The runs below search for the biaxial strain in the (001) plane that gives KLaTi2O6 (I-42m) a minimum direct gap of 1.849 eV, allowing 0.020 eV either way. They were done with PBE+rVV10L in VASP 6.6.1. Structural relaxation was done beforehand with PBEsol, and the values here were calculated on those structures. The data set contains runs for -1.5, 0, +1.5 and +3 %, and for no other settings.

Starting at 0 %, the calculation gives 1.966 eV. The result lies above the target. To learn which way to go, a second run is made at +3 %, giving 1.764 eV. A straight line through the last two runs reaches the target at about +1.7 %. The nearest available setting is +1.5 %, which gives 1.858 eV. Since this falls within the tolerance, the search is complete.